Question: which of 14 crystals of four elements has an effective electron mass of 1.10 mₑ, within 0.04 mₑ? The effective electron mass is calculated one candidate at a time with LDA in VASP.

Known minimum direct gaps of the candidates, from earlier calculations:

| candidate | structure | minimum direct gap (eV) |
|---|---|---|
| Hf2SiSnO8 | Immm | 2.1 |
| Ba4HfSnO8 | C2/m | 3.6 |
| Al3In3As5P | P3m1 | 0.5 |
| Ca2ZrHfO6 | P4/mmm | 3.6 |
| HfGe2SnO8 | I-4m2 | 2.5 |
| ZnAlBiS4 | I-4 | 1.8 |
| YTaSi2O8 | I-4m2 | 3.7 |
| Sb2IBrO2 | P4mm | 1.5 |
| Zn4TeSe2S | Amm2 | 0.6 |
| MgCdPF | P-6m2 | 1.0 |
| ZnCdHgS3 | Imm2 | 0.6 |
| Cs2LiLuCl6 | R-3m | 5.0 |
| La2YAlO6 | C2/m | 4.2 |
| Lu2AlGaO6 | P-6m2 | 3.2 |

In earlier results for crystals of four elements, minimum direct gap and effective electron mass mostly rise together: a larger minimum direct gap goes with a larger effective electron mass. The next candidate is chosen on that basis.

First candidate: Zn4TeSe2S, effective electron mass 0.10 mₑ. Below target. Next is Ba4HfSnO8, with a larger minimum direct gap of 3.6 eV: 0.49 mₑ. Too low, so a crystal with a larger minimum direct gap is next: Cs2LiLuCl6 (minimum direct gap 5.0 eV). It gives 1.13 mₑ. This crystal matches the target within the tolerance, which ends the search after three runs.